For ZnCdSn2O4 (Imm2), the pressure is sought that gives a mean nearest-neighbour distance of 2.057 Å, with a tolerance of 0.001 Å. All runs use LDA in CP2K. The available settings are limited to 0, 1.5, 3 and 6 GPa, and each run uses one of these.

The first run is made at 0 GPa and gives 2.072 Å.
The current result is too high. It is known that pressure usually brings the atoms closer together, so the search moves to 3 GPa, where the value is 2.063 Å.
The last two runs, joined by a straight line, place the target at about 5.0 GPa. At 6 GPa, the nearest setting available, the result is 2.056 Å.
This meets the target of 2.057 Å within the tolerance, and the search stops here.